## Screening of point defects in crystals that contain aluminium by substitution energy

Among 9 point defects in crystals that contain aluminium, one with a substitution energy of 2.164 eV, within 0.200 eV, was sought. Each candidate was calculated in turn with r2SCAN in the unnamed code.

The table below lists the change in volume per atom of each candidate, taken from earlier calculations.

| candidate | crystal structure | defect | change in volume (%) |
|---|---|---|---|
| Ti3Al | P6_3/mmc | Sc-doped, cell of 24 atoms | 1.51 |
| AlB2 | P6/mmm | Ga-doped, cell of 72 atoms | 2.52 |
| AlRu | CsCl type | Pd-doped, cell of 32 atoms | 0.24 |
| Al2Ru | I4/mmm | Cd-doped, cell of 48 atoms | 0.97 |
| Al2O3 | C2/m | Ge-doped, cell of 60 atoms | 1.08 |
| AlN | wurtzite | Ge-doped, cell of 48 atoms | 3.81 |
| AlAs | zinc blende | Fe-doped, cell of 54 atoms | −0.06 |
| AlInIr6 | P4/mmm | Co-doped, cell of 32 atoms | −0.44 |
| AlSb | zinc blende | Pb-doped, cell of 54 atoms | 1.30 |

The candidates were ordered using earlier results for point defects in crystals that contain aluminium: in those, a larger change in volume per atom mostly meant a higher substitution energy.

The search began with Ge-doped Al2O3, which gave 6.281 eV. Too high, so the search moved to a smaller change in volume per atom, choosing Fe-doped AlAs at −0.06 %. It gave 2.042 eV. This one fell within the tolerance and was taken as the result of the search for 2.164 eV.